Selecting one of the films that contain zinc by surface energy

Using the chgnet package with CHGNet 0.3.0, the surface energy is calculated for candidates from 10 films that contain zinc, one at a time, until one reaches 0.08 J/m² within 0.02 J/m². The mean nearest-neighbour distance of each candidate is known from earlier calculations and is listed below.

```
candidate	crystal structure	film	mean nearest-neighbour distance (Å)
Zn3SeS2(11-20)	R3m	7.7 Å	2.328
Mg3ZnO4(110)	P4/mmm	10.6 Å	2.114
ZnTe(110)	zinc blende	10.9 Å	2.630
V2ZnAl(110)	P4/mmm	5.5 Å	2.551
Zn2SeS(11-20)	R3m	3.9 Å	2.311
Zn2CdS3(100)	I-4m2	3.9 Å	2.292
ZnS(10-10)	P6_3mc	11.1 Å	2.289
ZnCdO2(11-20)	R3m	3.4 Å	1.919
ZnHgTeSe(11-20)	R3m	8.8 Å	2.565
MgZnO2(110)	P4/mmm	17.0 Å	2.126
```

In earlier work on films that contain zinc, those with a larger mean nearest-neighbour distance were mostly found to have a lower surface energy. Candidates are picked with this in mind. First to be calculated is Mg3ZnO4(110), with a surface energy of 0.71 J/m². The result lies above the target. The next choice, V2ZnAl(110), has a larger mean nearest-neighbour distance of 2.551 Å and gives 1.26 J/m². Contrary to expectation, V2ZnAl(110) takes the value further from the target, which shows that the mean nearest-neighbour distance does not determine everything. The search goes on. Since the result is above the target, ZnTe(110) is chosen next for its larger mean nearest-neighbour distance of 2.630 Å. Its result is 0.09 J/m². That matches the target of 0.08 J/m² to within tolerance, so this crystal is the one sought, found after three runs.